Goal: the biaxial strain in the (001) plane at which the density of Ga7SbAs6 (I-4m2) reaches 5.01 g/cm³, within 0.01 g/cm³. Calculations use PET-OMat-S in UPET 0.3.1. The choice is limited to -1.6, -0.8, 0, +0.8 and +1.6 %. Runs at other settings are not possible.

At 0 %, the first calculation gives 5.09 g/cm³. Stretching a crystal usually lowers its density. The value so far is too high. So +0.8 % is tried next. It gives 5.05 g/cm³.

A straight line through the last two runs reaches the target at about +1.60 %. The nearest available setting is +1.6 %. It gives 5.01 g/cm³. This lies within the tolerance. The search ends.